## A search through crystals of four elements for a given effective hole mass

One of 13 crystals of four elements is wanted with an effective hole mass of 1.36 mₑ, within 0.09 mₑ. Candidates are calculated one at a time with r2SCAN, using VASP 6.6.1.

The table below gathers the minimum direct gap of each candidate, taken from earlier calculations.

| candidate | structure | minimum direct gap (eV) |
|---|---|---|
| Al8Sb4As3P | C2 | 1.53 |
| ZrHfGe2O8 | Cm | 4.48 |
| In6SbAsP4 | C222 | 0.47 |
| ZnPb2Te2Se | P3m1 | 1.20 |
| MgCdHg2Se4 | Pmm2 | 0.58 |
| YScAl2N4 | P2/m | 1.10 |
| TiGeSn2O8 | Cmm2 | 2.60 |
| MgZnCd2Te4 | P3m1 | 1.48 |
| ZrSnPb2O6 | I4/m | 2.89 |
| Mg2TiGeO6 | Cc | 4.29 |
| AlGa4As4P | Imm2 | 1.43 |
| BaSr2Zr3O9 | P4/mmm | 4.11 |
| CaLaAlO4 | I4mm | 3.90 |

Among crystals of four elements, the minimum direct gap and the effective hole mass tend to rise together in earlier results, so a larger minimum direct gap points to a larger effective hole mass. This helps decide where to look.

1. The search starts with AlGa4As4P, which gives 0.19 mₑ.
2. That is too low, so the next candidate should have a larger minimum direct gap: ZrSnPb2O6, with 2.89 eV. It gives 0.88 mₑ.
3. On a linear estimate from the last two results, the target lies at a minimum direct gap near 3.91 eV. CaLaAlO4, with 3.90 eV, is the closest of the remaining crystals and gives 1.39 mₑ.

That falls inside the tolerance, so this is the crystal the search set out to find.